### Tuning the band gap of Al4C3 (R-3m) by share of Al replaced by Ga

This entry determines the share of Al replaced by Ga at which the band gap of Al4C3 (R-3m) reaches 1.662 eV, within 0.060 eV, using r2SCAN calculations in VASP. Runs exist for 0, 25, 62.5, 87.5 and 100 % only.

The search begins at 100 %, with a result of 0.490 eV.

Too low a value at the very first setting, which lies at one end of the range, leaves settings on one side only. Of these, 62.5 % is tried next and gives 0.924 eV.

Moving further in the same direction, to 25 %, gives 1.537 eV.

The direction was right but the step too small. At 0 %, further on, the result is 1.691 eV.

That result meets the target of 1.662 eV within the tolerance, so no further runs are needed.